Which of these 13 crystals of space group I-4m2 that contain arsenic reaches an elastic constant C44 of 42.5 GPa, to within 0.8 GPa? To find out, we run PET-MAD-S 1.6 calculations in UPET, one crystal after another. Each candidate's mean nearest-neighbour distance is known from previous calculations and is listed below.

| candidate | mean nearest-neighbour distance (Å) |
|---|---|
| Ga2InAs3 | 2.4975 |
| Al5As2P3 | 2.4010 |
| Ga5Sb4As | 2.6068 |
| Al2GaSb2As | 2.5782 |
| Al3SbAs2 | 2.5109 |
| Ga3SbAs2 | 2.5044 |
| In3SbAs2 | 2.6833 |
| AlIn2As2N | 2.3418 |
| Al3Ga2As4P | 2.4356 |
| Al5In2As7 | 2.4900 |
| In5SbAs2P2 | 2.6218 |
| Al2InSb2As | 2.6168 |
| AlGa2BiAs2 | 2.5254 |

In earlier results for crystals of space group I-4m2 that contain arsenic, the elastic constant C44 was mostly lower where the mean nearest-neighbour distance was larger. We use that to pick the next candidate.

We start with AlIn2As2N, which gives 45.6 GPa.

Above target. Going to a larger mean nearest-neighbour distance, we calculate Al5As2P3 (2.4010 Å) and get 58.0 GPa.

The rule of thumb did not hold for Al5As2P3, whose result moved away from the target. So mean nearest-neighbour distance alone does not decide it. We need to come down, so we try Ga5Sb4As, whose mean nearest-neighbour distance of 2.6068 Å is larger. The calculation gives 42.1 GPa.

This crystal meets the target within the tolerance. The search took three runs in total.